### Locating the biaxial strain in the (10-10) plane that yields the required minimum direct gap in Mg2Ge2N3Cl3 (R3)

The aim is to find the biaxial strain in the (10-10) plane at which the minimum direct gap of Mg2Ge2N3Cl3 (R3) reaches 3.029 eV, to within 0.010 eV. This is determined from calculations with HSE06 in VASP 6.6.1. The crystal structures were relaxed beforehand with PBEsol. Calculations are available only at 0, +1.2, +2.4 and +3.6 %.

Starting at 0 %, the result is 3.114 eV. With the first result too high at an end of the range, only one side of the settings was left to try. Setting +1.2 % came next and yielded 3.027 eV. This meets the target within the tolerance, so the search is complete after two runs. An interpolation between the runs puts the point of exactly 3.029 eV at roughly +1.17 %.